Setting the biaxial strain in the (001) plane to reach a chosen band gap in LuYSi2O7 (C2)

This section looks at the band gap of LuYSi2O7 (C2). We look for the biaxial strain in the (001) plane where it equals 4.57 eV, within 0.02 eV. All runs use PBE in VASP. The runs are limited to -1.6, -0.8, 0, +0.8 and +1.6 %.

At 0 %, the first run gives 4.75 eV. The result is too high. One run is not enough to show the direction. So we also run at -1.6 %, which gives 4.90 eV. A linear estimate from the last two runs gives about +1.92 %. The closest setting we have is +1.6 %. The run there gives 4.58 eV. This is within the tolerance, and the search is finished.

All the runs described above are listed here in order.

\begin{tabular}{lr}
\hline
strain (\%) & band gap (eV) \\
\hline
0 & 4.75 \\
-1.6 & 4.90 \\
1.6 & 4.58 \\
\hline
\end{tabular}